The task is to find which of 10 crystals that contain lanthanum has a maximum zone-centre phonon frequency without LO shift of 533.41 cm⁻¹, within 30.00 cm⁻¹. The maximum zone-centre phonon frequency without LO shift is calculated for one candidate at a time, with r2SCAN in VASP. Each candidate already has a calculated bulk modulus. The values are as follows.

```
candidate                  bulk modulus (GPa)
LaAl2 (cubic Laves)                     69.97
LaPd3 (Cu3Au type)                     119.61
LaLuO3 (P3m1)                          136.11
LaScO3 (cubic perovskite)              171.63
LaH2 (fluorite)                         64.54
LaYO3 (P3m1)                           132.68
LaMg3 (Fm-3m)                           38.82
LaB6 (Pm-3m)                           179.96
LaMg (CsCl type)                        34.75
LaIn (CsCl type)                        52.32
```

Among crystals that contain lanthanum, a higher bulk modulus mostly goes with a higher maximum zone-centre phonon frequency without LO shift. Earlier results show this. The choice of candidate follows from it.

The search starts with LaScO3. The result is 659.29 cm⁻¹. The result is too high. Next comes LaLuO3, with a lower bulk modulus of 136.11 GPa. Its value is 524.20 cm⁻¹. This is the crystal sought. The search is complete.